Sought: the strain along [110] under uniaxial stress at which Cu3AsS4 (P-43m) has a uniaxial stress of 0.758 GPa, within 0.200 GPa. Calculated with r2SCAN in the unnamed plane-wave code. The settings open to calculation are -2, -1, +1 and +2 %, and no others.

The search starts at −1 %, with a result of −0.901 GPa.

The current value is too low. It is known that more stretching needs more tensile stress. The next setting is therefore +2 %, giving 1.663 GPa.

The last two runs, joined by a straight line, put the target at about +0.9 %. The run at +1 %, nearest available, gives 0.859 GPa.

This meets the target within the tolerance. The search ends after three runs.

The following table collects the runs in the sequence in which they were performed.

| strain (%) | uniaxial stress (GPa) |
|---|---|
| −1 | −0.901 |
| 2 | 1.663 |
| 1 | 0.859 |